Target: a band gap of 2.13 eV for Si7SnC8 (Cm), within 0.01 eV. Setting varied: shear strain between [001] and [010]. Each run is calculated with GFN1-xTB in tblite. Runs are available only at the following settings: 0, +1.5, +3 and +4.5 %.

At 0 %, the first run yields 2.22 eV.

With the first run at an end of the range and its value too high, only one direction is left to explore. The workflow continues with +1.5 %: 2.18 eV.

The linear estimate from the last two runs is about +3.4 %. The run at +3 %, the closest available setting, gives 2.13 eV.

That lies within the tolerance, which ends the search.

The table below lists all runs described above, in the order in which they were made.

| strain (%) | band gap (eV) |
|---|---|
| 0 | 2.22 |
| 1.5 | 2.18 |
| 3 | 2.13 |